The task is to find the share of Ti replaced by Hf at which Ti3VO8 (C222) has a formation energy of -3.0524 eV/atom, within 0.0200 eV/atom, using PBEsol calculations in Quantum ESPRESSO 7.5. Not every setting is open to calculation. Runs can be carried out at 0, 33.3, 66.7 and 100 % only.

To begin with, a calculation at 0 % yields -2.9466 eV/atom.

With the first run at a limit of the range and its value too high, the remaining candidates all lie on one side. Trying 33.3 % next gives -3.0394 eV/atom.

With that, the target of -3.0524 eV/atom is met within the tolerance after two runs.